Target: a mean nearest-neighbour distance of 2.2793 Å for MnSnN2 (C2/m), within 0.0005 Å. The setting varied is biaxial strain in the (010) plane, and each run uses MACE-MPA-0 in MACE. Only the following settings can be calculated: 0, +0.8, +1.6 and +2.4 %.

At 0 %, the first result is 2.2768 Å.

The value so far is too low. Since stretching a crystal usually moves its atoms apart, the next setting is +1.6 %, which gives 2.2825 Å.

By a linear estimate the target lies at about +0.70 %. The nearest setting is +0.8 %, and it returns 2.2793 Å.

The result is close enough to the target, and no further runs are needed.